At which thickness of a film with (110) faces does the mean nearest-neighbour distance of ZnPdRuPb (P4mm) come to 2.641 Å, within 0.003 Å? This was determined from PBEsol calculations in the unnamed code. The available settings are limited to 4.6, 6.8, 9.1 and 11.4 Å.

The initial run was done at 9.1 Å and yields 2.633 Å.

This is too low, and from one run the direction to go is not known, so a second run is made at 11.4 Å. It gives 2.640 Å. The result is close enough to the target of 2.641 Å, and two runs were needed in total.